### Matching a target band gap within crystals that contain bismuth

Using HSE06@PBE in GPAW, we calculate the band gap of 14 crystals that contain bismuth one by one until one comes within 0.100 eV of 0.596 eV. The structures used here come from an earlier relaxation with PBE+D3(BJ).

The mean atomic mass is already known for every candidate, as listed below.

```
candidate                  mean atomic mass (u)
Ca4BiI5 (I4/mmm)                          100.4
Si3Bi2O9 (P6_3/m)                          46.2
BiClO (P4/nmm)                             86.8
NbBiCl8 (P2)                               58.5
BiI3 (R-3)                                147.4
Bi5SbTe5Se4 (Cm)                          141.4
Bi4Te3Se2S (Pm)                           140.9
BiI3 (P-31m)                              147.4
BiSbTe3 (P2_1/m)                          142.7
AlBiO3 (cubic perovskite)                  56.8
BiSb3Te2Se4 (Pm)                          114.5
Bi3SbTe6 (Cm)                             151.4
AuBiAsBr (R3m)                            140.2
AlBiO3 (P4mm)                              56.8
```

Among crystals that contain bismuth, a higher mean atomic mass has mostly gone together with a smaller band gap in earlier results, which helps guide the choice here.

1. The first candidate is AlBiO3 (P4mm), and its band gap comes out as 3.039 eV.
2. That is too high, so we pick a crystal with a higher mean atomic mass next: BiSb3Te2Se4, whose mean atomic mass is 114.5 u. It gives 0.608 eV.

This crystal meets the target of 0.596 eV within the tolerance, and the search ends.